## Selecting from crystals of space group I-4 by shear modulus

Task: among 15 crystals of space group I-4, find one whose shear modulus is 69 GPa, within 3 GPa. Candidates are computed one after another. We use MACE-MPA-0 in MACE.

The volumes per atom below are taken from earlier calculations, one per candidate.

```
candidate    volume per atom (Å³)
ZnCu2SnO4                    13.2
Cd4SiSnO8                    15.3
HfSnS4                       32.2
Ga4InSb4P                    28.7
BeCdSnPbAs4                  26.4
Sc2CuAgS4                    23.0
YNbGe2O8                     11.0
ZrHfSiGeS8                   19.0
MgZnPb2Sb4                   34.9
SiGe5N8                      11.4
ScAl2InN4                    12.7
Ag2ReTcO8                    15.3
Mg4SiGeO8                    12.2
ScTaSi2O8                     9.7
Be2GeSnSb4                   27.2
```

Earlier results for crystals of space group I-4 show a pattern. Those with a larger volume per atom mostly have a lower shear modulus. This guides the choice.

We start with Mg4SiGeO8. The result is 42 GPa. This is too low. So a crystal with a smaller volume per atom comes next. That is ScTaSi2O8, with a volume per atom of 9.7 Å³. It gives 93 GPa. Draw a straight line through the last two points. It meets the target near a volume per atom of 10.9 Å³. YNbGe2O8 is closest, at 11.0 Å³, and yields 70 GPa. This matches the target of 69 GPa. The crystal sought is found after three runs.